### Adjusting the thickness of a film with (10-10) faces to reach a target minimum direct gap in MgTe (wurtzite)

I looked for the thickness of a film with (10-10) faces at which MgTe (wurtzite) has a minimum direct gap of 3.65 eV, allowing 0.02 eV either way, using HSE06@PBE in GPAW. All structures had first been relaxed with PBEsol, and the calculations were made on those. Please keep in mind that the runs are restricted to 4, 7.9, 11.9 and 15.8 Å.

At 7.9 Å, the first calculation gave 3.31 eV.

This value is too low. As one run does not show which way to go, I tried 11.9 Å next, which gave 3.29 eV.

Since the last step led away from the target, I went to the other side, to 4 Å, obtaining 3.65 eV.

With this result the target is met within the tolerance, after three runs.